For Zr2SiGeO8 (I-4), a density of 5.33 g/cm³ is wanted, within 0.01 g/cm³. The biaxial strain in the (100) plane that gives it is found from PBE calculations in VASP 6.6.1. Calculations can be carried out at -2, -1, 0, +1 and +2 %, and at no other settings.

The starting point is 0 %. There, 5.46 g/cm³ is found. The present value is too high. The side to search is set by a known relation: stretching a crystal usually lowers its density. Accordingly +1 % is used. It yields 5.40 g/cm³.

The target is placed at about +2.2 % by a straight line through the last two runs. The run at +2 %, the nearest setting, gives 5.33 g/cm³. This is within the tolerance, and the search ends.